# Strain along [0001] under uniaxial stress as a control parameter for the density of Si5Ge6Pb (P3m1)

The strain along [0001] under uniaxial stress at which the density of Si5Ge6Pb (P3m1) reaches 4.55 g/cm³, within 0.01 g/cm³, was determined from PBE calculations performed with VASP 6.6.1. Only the settings -1.5, 0, +1.5 and +3 % could be sampled in the calculations.

A first run at 0 % gave 4.62 g/cm³.

The value obtained so far was too high. Since stretching a crystal usually lowers its density, the search moved to +3 %, which gave 4.55 g/cm³.

This is within the tolerance, and the search was therefore ended.